For BAs (zinc blende), find the share of B replaced by Al that gives a longitudinal speed of sound of 5.8 km/s, to within 0.1 km/s. You compute each setting with PBE in VASP. For this task, you pick your runs from 0, 25, 50, 75 and 100 % and from nothing else.

The first run, at 0 %, gives 7.7 km/s.
The first value is too high, and the setting behind it already lies at the edge of the range. The remaining candidates all lie on one side, and 50 % comes next. It yields 6.4 km/s.
A straight line through the two latest points meets the target at roughly 73 %. At 75 %, the nearest setting, the result is 6.1 km/s.
The last two runs, joined by a straight line, suggest about 100 %. The closest available choice is 100 %, and it yields 5.8 km/s.
With this result the search is complete.